Using HSE06@PBE in GPAW, we calculate the electron affinity of 12 single layers in sequence until one reaches 4.720 eV within 0.100 eV. These calculations start from structures relaxed with PBEsol.

For each candidate, the band gap is known from earlier calculations and is listed below.

```
candidate,band gap (eV)
AlP,3.208
CaI2,5.073
LiBiCl4,3.837
HgPbBr4,2.901
PbSeO3,2.057
BiSb3Te4S2,1.145
Al3BN4,4.152
In2SbAsTe3Se3,0.871
RbNbCl6,3.804
BiSbI6,2.940
HfMoSnS6,0.458
PbSO4,5.341
```

Earlier results for single layers show that a larger band gap mostly goes with a smaller electron affinity, which guides the choice of candidates.

1. First, LiBiCl4 is calculated, yielding 4.212 eV.
2. The result falls short of the target. We turn to AlP, whose band gap is smaller at 3.208 eV, and obtain 2.640 eV.
3. Contrary to the expected trend, AlP moves the result away from the target. The band gap is clearly not the whole story. To raise the result, the search moves to a smaller band gap with HfMoSnS6 (0.458 eV), which gives 5.194 eV.
4. A linear estimate from the last two results places the target near a band gap of 0.968 eV. The closest remaining candidate, In2SbAsTe3Se3 at 0.871 eV, yields 4.775 eV.

This is the crystal sought, and the search ends after four runs.